## Adjusting number of layers to reach a specified band gap in SnSeS (P3m1)

Target: a band gap of 0.181 eV (tolerance 0.030 eV) for SnSeS (P3m1), to be reached by adjusting the number of layers. Method LDA, code GPAW. Before these calculations, all structures were relaxed with r2SCAN+D3(BJ). Runs are possible at 1, 2, 3 and 5 layers only.

At 3 layers, the result is 0.556 eV. Too high. To find the direction, a second run follows at 5 layers, giving 0.198 eV. This is within the tolerance, and the search ends after two runs.